In this section I look among 11 crystals that contain ruthenium for one whose volume per atom is 11.90 Å³, to within 0.20 Å³. Each candidate was calculated in turn with r2SCAN, using the unnamed code.

The table below gives the mean atomic mass of every candidate, which was known before the search began.

| candidate | structure | mean atomic mass (u) |
|---|---|---|
| Fe7Ru | Fm-3m | 61 |
| Ba2NbRuO6 | Fm-3m | 56 |
| Ta4Al3Ru | Im-3m | 113 |
| Sr3Ti2RuO9 | P-3m1 | 40 |
| TaRu | P4/mmm | 141 |
| CoNiRu2Si8 | R3m | 45 |
| NbRuN2 | P-3m1 | 55 |
| Sr2CaRu3O9 | P4/mmm | 44 |
| Fe7Ru | P-6m2 | 61 |
| Al4Ni3Ru | Im-3m | 48 |
| LaRu2 | P6/mmm | 114 |

My choice is guided by earlier results for crystals that contain ruthenium, in which those with a higher mean atomic mass mostly also show a larger volume per atom.

For Al4Ni3Ru, the first candidate, I obtain 12.16 Å³. Since the value exceeds the target, the next candidate should have a lower mean atomic mass. I chose CoNiRu2Si8 (45 u) and obtained 13.75 Å³. Against the tendency I had assumed, CoNiRu2Si8 moves the value away from the target. This shows that the mean atomic mass does not determine everything. The search continues. As the value is too high, I went on to Sr3Ti2RuO9, whose mean atomic mass of 40 u is lower. The calculation gives 11.98 Å³. This is the crystal I was looking for, so the search ends here, after three runs.